## Dependence of the density of Ta2VN3 (P-6) on the biaxial strain in the (0001) plane and search for a target value

Calculations with PBE, performed in Quantum ESPRESSO 7.5, are used to find the biaxial strain in the (0001) plane that brings the density of Ta2VN3 (P-6) to 11.778 g/cm³ within 0.020 g/cm³. The set of settings for which runs are possible is limited to -2.25, -1.5, -0.75 and 0 %.

A first run at 0 % gives 11.644 g/cm³.

Because stretching a crystal usually lowers its density, and the current value is too low, the search was moved to -0.75 %. There, 11.783 g/cm³ was obtained. This result meets the target within the tolerance. The search was accordingly concluded, two runs having been made in all.